Using PET-MAD-S 1.6+D3(BJ) in UPET, I calculate the volume per atom of one candidate at a time, looking among 11 crystals that contain silver for a value of 12.667 Å³ within 0.600 Å³.

For guidance, here is the mean atomic mass of each candidate, known beforehand.

| candidate | structure | mean atomic mass (u) |
|---|---|---|
| KAl2AgF8 | Cmmm | 29.41 |
| AgBiCl4 | C2/m | 76.44 |
| RbAgB2F8 | Amm2 | 30.58 |
| Mg2Ag4Ge2Te7S | P1 | 96.91 |
| AgGaS2 | R-3m | 60.43 |
| Ag3PS4 | I-42m | 60.35 |
| LiIn2AgS4 | I-4 | 59.09 |
| Ag4I3Cl | Pm-3m | 105.95 |
| Cs2AlAgF6 | Fm-3m | 51.47 |
| Cd2CuAg3Ge2Te8 | C2 | 111.13 |
| Ga2CuAgSe4 | I-4 | 78.34 |

Guide for the choice: in earlier results for crystals that contain silver, crystals with a higher mean atomic mass have mostly had a larger volume per atom.

1. My first run is for Ag4I3Cl. The volume per atom is 26.699 Å³.
2. The result is above the target. Next is Cs2AlAgF6, whose mean atomic mass is lower at 51.47 u. It gives 16.151 Å³.
3. The linear estimate from the last two runs is a mean atomic mass near 33.48 u. The closest remaining candidate is RbAgB2F8, at 30.58 u. It gives 15.263 Å³.
4. Above the target, so the next candidate should have a lower mean atomic mass. KAl2AgF8, at 29.41 u, gives 12.343 Å³.

This crystal meets the target, which ends the search after four runs.